We look for the thickness of a hydrogen-capped film with (110) faces that brings the ionisation energy of SiGe (zinc blende) to 4.98 eV, within 0.01 eV, using HSEsol calculations in VASP. Before these calculations, each structure was relaxed with PBE. Runs are possible only at the following settings: 6, 7.9, 9.9 and 11.9 Å.

At 11.9 Å the first run gives 4.93 eV.

The value from the first run, taken at an end of the range, is too low. This leaves the settings on one side only, and 7.9 Å comes next, giving 5.05 eV.

The target lies between the results at 7.9 Å and 11.9 Å, so the next run is at 9.9 Å. It gives 4.98 eV.

That is within the tolerance. The search stops here, after three runs.